### Finding the right strain along [11-20] under uniaxial stress for a target density of BaSrTe2 (R-3m)

Using HSE06 in VASP 6.6.1, we search for the strain along [11-20] under uniaxial stress that gives BaSrTe2 (R-3m) a density of 4.860 g/cm³, within a tolerance of 0.005 g/cm³. Calculations can be done at -1.5, 0, +1.5 and +3 % and at no other settings.

We start at 0 % and get 4.919 g/cm³. So far the result is too high. We know that stretching a crystal usually lowers its density. That points us to +1.5 %, and this run gives 4.888 g/cm³. Drawing a straight line through the last two results, we expect the target at about +2.9 %. At +3 %, the nearest setting we can use, the result is 4.858 g/cm³. The run at +3 % gives 4.858 g/cm³, close enough to 4.860 g/cm³, and we stop after three runs.